For BP (wurtzite), we want a maximum zone-centre phonon frequency without LO shift of 861 cm⁻¹ (within 2 cm⁻¹) and ask which pressure gives it. Calculations with LDA in Quantum ESPRESSO were used to find out. Our choice was restricted to the settings we could actually run, which were 0, 2.5, 5, 7.5 and 10 GPa.

We started at 2.5 GPa and got 829 cm⁻¹.

This is lower than we want, and we need a second point to see which way to go. At 5 GPa we get 840 cm⁻¹.

The linear estimate from the last two runs is about 9.8 GPa. We used 10 GPa, the nearest available setting, which gives 860 cm⁻¹.

We stopped here, since this result is within the tolerance. In total the search took three runs.